This section searches for the biaxial strain in the (0001) plane at which ZnTe (wurtzite) has a mean nearest-neighbour distance of 2.616 Å, within 0.001 Å. The runs use bond-order in LAMMPS. The data set covers -1.5, 0, +1.5 and +3 % and no intermediate settings.

The first run, at +1.5 %, gives 2.614 Å. So far the result is too low, and stretching a crystal usually moves its atoms apart. This points to +3 % as the next setting. It gives 2.617 Å.

With the target of 2.616 Å met within the tolerance, the search ends. Between the runs, an interpolation places exactly 2.616 Å at about +2.50 %.